WMo3N4 (P-6m2) with the share of Mo replaced by Ta varied to match a required lattice parameter c

Task: find the share of Mo replaced by Ta that gave WMo3N4 (P-6m2) a lattice parameter c of 2.8822 Å, to within 0.0007 Å. The calculations were done with PET-OMat-S in UPET 0.3.1. Only 0, 33.3, 66.7 and 100 % were open to calculation, so the answer had to be chosen from among these values.

A first run was made at 66.7 %. It gave 2.8898 Å.

Too high, but one run alone did not reveal which way to move. A run at 33.3 % followed and gave 2.8824 Å. The result was close enough to 2.8822 Å, within the tolerance, and the search stopped here.